**Finding the strain along [001] under uniaxial stress at which WMo3 (Pmma) reaches a chosen volume per atom**

Using UPET and PET-MAD-S 1.6, we look for the strain along [001] under uniaxial stress at which the calculated volume per atom of WMo3 (Pmma) equals 16.04 Å³, allowing a deviation of 0.01 Å³. The set of possible settings is fixed: runs can be made at 0, +1.2, +2.4 and +3.6 %, but not at any other value.

Our first run is at 0 %, and it comes out at 15.86 Å³. Our current result is too low, and we know that stretching a crystal usually gives it more volume. This tells us which side of the range to search, and the next run, with +1.2 %, gives 15.95 Å³. Fitting a straight line through the last two runs, we expect the target at about +2.4 %, so the next run is at +2.4 %, the nearest possible setting. It gives 16.04 Å³. That is close enough to the target of 16.04 Å³, and the search stops after three runs.